**The minimum direct gap of films with (11-20) faces that contain sulfur: a search for a wanted value**

The task is to find, among 10 films with (11-20) faces that contain sulfur, a crystal with a minimum direct gap of 1.13 eV, within 0.05 eV. We calculate the minimum direct gap for one candidate after another, with PBEsol in VASP. Before starting, it helps to recall the mean nearest-neighbour distance of the candidates, known from earlier calculations:

| candidate | crystal structure | film | mean nearest-neighbour distance (Å) |
|---|---|---|---|
| Zn4SeS3(11-20) | P3m1 | 9.6 Å | 2.29 |
| LuCuS2(11-20) | P3m1 | 3.8 Å | 2.30 |
| Cd4HgS5(11-20) | R3m | 8.3 Å | 2.47 |
| CdHgSeS(11-20) | P3m1 | 6.4 Å | 2.51 |
| CdS(11-20) | wurtzite | 10.3 Å | 2.48 |
| MgS(11-20) | wurtzite | 18.1 Å | 2.42 |
| Pb3SeS2(11-20) | P-3m1 | 8.4 Å | 2.75 |
| MgCdS2(11-20) | – | 8 Å, S at the surface | 2.42 |
| Pb2TeS(11-20) | R-3m | 8.7 Å | 2.81 |
| CdHgS2(11-20) | – | 8 Å, S at the surface | 2.48 |

To choose among the candidates, we use a trend seen in earlier results for films with (11-20) faces that contain sulfur: those with a larger mean nearest-neighbour distance mostly show a smaller minimum direct gap. We begin with CdS(11-20), which gives 1.73 eV. That lies above the target, so we look for a larger mean nearest-neighbour distance. The choice is CdHgSeS(11-20), whose mean nearest-neighbour distance is 2.51 Å, and the result is 1.52 eV. Since the value is too high, the next candidate should have a larger mean nearest-neighbour distance. We take Pb3SeS2(11-20), with 2.75 Å, which gives 1.25 eV. This is too high, so we turn to a crystal with a larger mean nearest-neighbour distance: Pb2TeS(11-20), whose mean nearest-neighbour distance is 2.81 Å. It gives 1.15 eV. This crystal is the one we were looking for, so the search ends here.